Adjustment of biaxial strain in the (11-20) plane to obtain a given mean nearest-neighbour distance in Zr2TlC (P6_3/mmc)

The search described here concerns the biaxial strain in the (11-20) plane at which the mean nearest-neighbour distance of Zr2TlC (P6_3/mmc) attains 2.514 Å, allowing a deviation of 0.004 Å. It relies on calculations with PBEsol, run in GPAW. For this purpose, computations are limited to the values -3, -1.5, 0, +1.5 and +3 %.

The first run, at 0 %, gives 2.500 Å. The result so far is too low. The relation that stretching a crystal usually moves its atoms apart determines the side on which the search continues, and the calculation at +1.5 % yields 2.512 Å. This agrees with the target within the tolerance, so no further calculation is required.